## Finding the biaxial strain in its plane at which AlCl3 (single layer) reaches a set ionisation energy

Using r2SCAN in VASP, I search for the biaxial strain in its plane that gives AlCl3 (single layer) an ionisation energy of 8.24 eV, with a tolerance of 0.01 eV. The available settings are -1, 0, +1 and +2 %. I cannot run the calculation at any other value.

At 0 %, the first calculation yields 8.29 eV. That is too high, and one run does not tell me which way to go, so I make a second run at +1 %. It gives 8.34 eV.

Drawing a straight line through the last two points, I expect the target at about -1.0 %. The run at -1 %, the nearest setting, gives 8.24 eV. The search is complete after three runs, as the result falls within the tolerance.